## Value of the pressure for a chosen density in Hf2Ti2AlN3 (P-3m1)

Which pressure gives Hf2Ti2AlN3 (P-3m1) a density of 9.134 g/cm³, within 0.030 g/cm³? Runs with PBEsol in Quantum ESPRESSO settle the question. Calculations are available only at the following settings: 0, 4, 8 and 16 GPa.

A first run is made at 0 GPa. It gives 8.830 g/cm³.

The value so far is too low. Since pressure raises the density, the next run uses 8 GPa, which gives 9.152 g/cm³. The value falls inside the tolerance around the target, 9.134 g/cm³, and the search ends.